For TaVN2 (Pmm2), the share of N replaced by C giving a lattice parameter b of 2.8569 Å (within 0.0040 Å) is determined by a series of r2SCAN runs in the unnamed plane-wave code. Calculations are available for 0, 25, 50 and 75 % only.

At 50 %, the first run yields 2.9081 Å. The value exceeds the target, but the direction of change cannot be told from a single run. A further run at 75 % gives 2.9398 Å. A straight line through the last two runs reaches the target at about 10 %. The nearest available setting, 0 %, gives 2.8574 Å. With this, the tolerance is satisfied. In total, three runs were made.